## Locating the biaxial strain in the (0001) plane at which GaInTe2 (P-6m2) reaches a target mean nearest-neighbour distance

We search for the biaxial strain in the (0001) plane at which the mean nearest-neighbour distance of GaInTe2 (P-6m2) reaches 2.6695 Å within 0.0008 Å, using PBEsol+D3 calculations in SIESTA. The available settings are limited to -0.8, 0, +0.8 and +1.6 %.

At 0 %, the first calculation yields 2.6742 Å.
We know that stretching a crystal usually moves its atoms apart. As the present value is too high, the search continues with -0.8 % and obtains 2.6691 Å.
The result meets the target of 2.6695 Å within the tolerance, so the search stops after two runs.